### Searching among crystals of space group R3m for a target minimum direct gap

We have 12 crystals of space group R3m and want one with a minimum direct gap of 2.184 eV, give or take 0.100 eV. The minimum direct gap is obtained from revTPSS calculations in VASP, for one candidate after another.

The following table collects the mean nearest-neighbour distance of the candidates, as found in earlier calculations.

| candidate | mean nearest-neighbour distance (Å) |
|---|---|
| Sc3AlInN5 | 2.214 |
| Al2SbP | 2.454 |
| BaSrZr2O6 | 2.260 |
| GaAlAs2 | 2.457 |
| Al2AsP | 2.396 |
| SiC | 1.885 |
| GeSnTeS | 2.802 |
| BaSrIN | 2.915 |
| MgGaInO4 | 1.995 |
| CdPbSeS | 2.838 |
| AlBP2 | 2.084 |
| BaSrBrN | 2.845 |

We choose with a rule drawn from earlier results for crystals of space group R3m: a larger mean nearest-neighbour distance mostly means a smaller minimum direct gap.

For the first candidate, BaSrZr2O6, the calculation gives 3.338 eV.

To bring the value down, we pick GeSnTeS, whose mean nearest-neighbour distance of 2.802 Å is larger. This yields 0.254 eV.

The linear estimate from the last two results places the target near a mean nearest-neighbour distance of 2.463 Å. The closest remaining candidate is GaAlAs2, at 2.457 Å, which yields 1.157 eV.

Since this falls short, we choose a candidate with a smaller mean nearest-neighbour distance, namely Al2AsP (2.396 Å). Its result is 2.240 eV.

This is the crystal we were looking for, and the search ends here.